Among 17 crystals that contain antimony I want to find one with an effective electron mass of 0.754 mₑ, within 0.030 mₑ. The effective electron mass is computed with mBJ in VASP 6.6.1 for one candidate after another. These values rest on structures that had already been relaxed, using PBE rather than the present method.

From earlier calculations I already know the band gap of each candidate:

```
candidate	band gap (eV)
Al5Sb2As2P (Cm)	1.540
Ga4SbAs2P (Pm)	0.546
LiZr2SbO6 (P4/mmm)	2.554
TaSbO5 (Cc)	3.227
K2LiSb (Cmcm)	1.804
Al8Bi2SbAs5 (I-42m)	1.080
Al8Bi2Sb3As3 (Fmm2)	1.129
TaSbO5 (Cmmm)	2.129
PbBiSbO6 (P312)	1.615
Al2GaIn2Sb5 (Cm)	0.775
Al4BiSb2As (I-42m)	1.283
K2AgSb (Cmcm)	1.912
Ga6SbAs4P (R3)	1.081
KSbO3 (R-3)	4.363
TaNbSb2O10 (P1)	3.231
AlGa2SbP2 (P3m1)	0.477
In4SbAsP2 (P-42m)	0.444
```

Earlier results for crystals that contain antimony show that those with a larger band gap mostly have a larger effective electron mass. I use this to guide my choice. To begin, I calculate LiZr2SbO6 and obtain an effective electron mass of 0.655 mₑ. Too low, then. I move to TaSbO5 (Cc), whose band gap is larger at 3.227 eV, and get 0.744 mₑ. That is within the tolerance, so this is the crystal I was looking for.